The aim of this search is to find the pressure at which the mean nearest-neighbour distance of BAs (zinc blende) reaches 1.9950 Å, within 0.0020 Å. The question is answered with GFN1-xTB calculations in tblite. The calculations are possible at the settings 0, 3, 6 and 12 GPa and at no others.

The first calculation, at 0 GPa, gives 2.0393 Å. So far the value is too high. Since pressure usually brings the atoms closer together, the next setting should lie on the side that corrects this, and 3 GPa was chosen. It gave 2.0270 Å.

Drawing a straight line through the last two runs places the target near 10.8 GPa. The closest setting that can be used is 12 GPa, and there the result is 1.9957 Å. This is close enough to the target to end the search, which took three runs in total.